Our question: at what biaxial strain in the (001) plane does the volume per atom of Li2NbSe2 (P-4m2) reach 20.613 Å³, within 0.030 Å³? We answer it with r2SCAN calculations in VASP. Keep in mind that we cannot pick any setting we like. Runs exist for 0, +0.8, +1.6 and +2.4 % and nothing else.

We begin with a run at 0 %. It returns 20.466 Å³. So far the value is too low. Since stretching a crystal usually gives it more volume, the search moves to +0.8 %. That run gives 20.634 Å³. This is close enough to the target of 20.613 Å³. We stop here. If we interpolate between runs, the exact value of 20.613 Å³ falls at about +0.700 %.